### Screening crystals of two elements by maximum zone-centre phonon frequency without LO shift

13 crystals of two elements are candidates. Target maximum zone-centre phonon frequency without LO shift: 685.90 cm⁻¹, within 20.00 cm⁻¹. Each is calculated in turn with PBEsol in the unnamed plane-wave code. Volume per atom for each candidate, from earlier calculations:

| candidate | structure | volume per atom (Å³) |
|---|---|---|
| Ti3Mo2 | R-3m | 15.7 |
| SiGe11 | P3m1 | 22.5 |
| Pt5Rh | P4/mmm | 14.8 |
| InAg | WC type | 19.9 |
| LaZn2 | P6/mmm | 21.5 |
| HgO | R3m | 17.2 |
| Si4Sn | R3m | 22.6 |
| Mo5B6 | Cmmm | 9.7 |
| ThY | CsCl type | 30.8 |
| Ti2N | P-31m | 11.9 |
| RuSi | P2_13 | 12.9 |
| Al3Fe2 | I4/mmm | 12.1 |
| MoP2 | C2/m | 14.3 |

For crystals of two elements, earlier results link a larger volume per atom mostly to a lower maximum zone-centre phonon frequency without LO shift, which guides the next choice. Ti3Mo2 first: 251.67 cm⁻¹. The result is too low, so Mo5B6 follows, its volume per atom smaller at 9.7 Å³. Result 782.66 cm⁻¹. Linear estimate from the last two results: volume per atom about 10.8 Å³. Closest remaining is Ti2N, at 11.9 Å³, giving 605.09 cm⁻¹. The search ended without a match after three runs. From the results so far and the search rule, the wanted crystal should have a volume per atom between 9.7 Å³ and 11.9 Å³, but no untried candidate falls in that range. The closest result was that of Ti2N, at 605.09 cm⁻¹.